**Al3Ga2InAs6 (Cm): mean nearest-neighbour distance as controlled by share of As replaced by P**

The question addressed here is what share of As replaced by P gives Al3Ga2InAs6 (Cm) a mean nearest-neighbour distance of 2.464 Å, to within 0.004 Å. Each step is a calculation with r2SCAN, carried out in the unnamed code. The available settings are limited to 0, 16.7, 66.7, 83.3 and 100 %.

Run 1 is at 16.7 % and gives 2.441 Å.

Being too low, the first result leaves the direction open. A second run at 66.7 % returns 2.395 Å.

That moved away from the target. Going the other way, to 0 %, yields 2.465 Å.

This meets the target within the tolerance, and the search finished after three runs.